## Finding a crystal with a wanted longitudinal speed of sound among crystals that contain bromine

Using PET-OMAD-S in UPET 0.3.1, we will calculate the longitudinal speed of sound of 12 crystals that contain bromine one by one until we find one at 3.58 km/s, allowing a deviation of 0.04 km/s. We already know the mean atomic mass of all candidates. It is listed below.

```
candidate,structure,mean atomic mass (u)
InBr,Cmcm,97.4
TlBr,rock salt,142.1
Sr2H2BrCl,P4mm,48.8
Mg4IBr7,Cm,65.3
AgBr,rock salt,93.9
Cs2InAgBr6,Fm-3m,96.8
RbK3Br4,Pm-3m,65.3
In2PBr,Pmn2_1,85.1
Cs2AgBiBr6,Fm-3m,106.2
Pt2BrN,P-4m2,121.0
CsPbBrCl2,P4/mmm,98.2
K3BrCl2,I4/mmm,44.7
```

Here a trend helps: among crystals that contain bromine, a higher mean atomic mass mostly goes with a lower longitudinal speed of sound, according to earlier results. This guides which candidate to try next.

We begin with TlBr. Its calculated longitudinal speed of sound is 2.15 km/s. This is too low, so a crystal with a lower mean atomic mass is taken next: Mg4IBr7, with 65.3 u. It gives 3.57 km/s. Here we have found the crystal we wanted, after two runs.